## Finding the biaxial strain in the (0001) plane that sets the density of Na2TaNbO6 (R3)

Task: find the biaxial strain in the (0001) plane at which Na2TaNbO6 (R3) has a density of 5.72 g/cm³, within 0.01 g/cm³. The runs use PBE in GPAW 26.7.0. The choice of setting is limited to -1, 0, +1 and +2 %.

Start at 0 %. The result is 5.64 g/cm³. The current value is too low. Physics tells us that stretching a crystal usually lowers its density. This points to -1 %, which gives 5.72 g/cm³. This is within the tolerance. The search ends.